For GeBi2Te4 (single layer), the biaxial strain in its plane is varied until the calculated maximum zone-centre phonon frequency without LO shift equals 185 cm⁻¹ within 1 cm⁻¹. All runs use MACE-MPA-0 in MACE. Calculations are available only at the following settings: -1, 0, +1 and +2 %.

The first run, at 0 %, gives 189 cm⁻¹. This is above the target. As a single run does not show in which direction to move, a second run is made at -1 %. It gives 193 cm⁻¹. Using a linear estimate from the last two runs, the target lies at about +1.0 %. The nearest available setting, +1 %, gives 185 cm⁻¹. This is within the tolerance of the target, and the search ends.